Finding the biaxial strain in the (001) plane that gives AlGaCo2Ag2O6 (Pmm2) the wanted mean nearest-neighbour distance

The question here is at which biaxial strain in the (001) plane the mean nearest-neighbour distance of AlGaCo2Ag2O6 (Pmm2) reaches 2.0093 Å, within 0.0010 Å. I answer it with calculations using PBE in the unnamed plane-wave code. The calculations can be set up at -1.2, 0, +1.2 and +2.4 %, and at no other settings.

First run: at 0 %, the value is 2.0026 Å. The value so far is too low. Since stretching a crystal usually moves its atoms apart, the next run moves to +2.4 %, which gives 2.0170 Å. From the last two runs, a linear estimate gives +1.1 %. The closest setting available is +1.2 %, and it gives 2.0091 Å. That is close enough to the target of 2.0093 Å, and the search stops after three runs.